The task is to find the pressure at which ScGaO3 (R3c) has a minimum direct gap of 3.970 eV, to within 0.030 eV. The minimum direct gap is calculated with PBE in Quantum ESPRESSO. We are restricted to runs at 0, 2.5, 5, 7.5 and 10 GPa.

The search begins with a run at 7.5 GPa, which gives 4.126 eV.

Too high so far. To learn which way the value moves, we make a second run at 5 GPa, which gives 3.986 eV.

No more runs are needed, since this result is within the tolerance of the target.